# Progress on finding the pressure that gives Ge2NF (Aem2) the wanted lattice parameter c

Our aim was to locate the pressure at which Ge2NF (Aem2) has a lattice parameter c of 5.4607 Å, allowing a deviation of 0.0070 Å, and we did this through a series of rev-vdW-DF2 calculations in VASP 6.6.1. The set of settings we were able to run comprises 0, 1.5, 3 and 4.5 GPa and nothing else.

Our starting point was 3 GPa, where the calculation gave 5.4767 Å. Since pressure usually shortens the lattice parameters, and the value found so far was too high, the search shifted to 4.5 GPa, where the result was 5.4409 Å. The settings 3 GPa and 4.5 GPa are neighbours, and the target of 5.4607 Å lies between their results, yet both miss it by more than the tolerance allows. The closest result came from 3 GPa, at 5.4767 Å, and a linear interpolation suggests the target would be reached at about 3.7 GPa.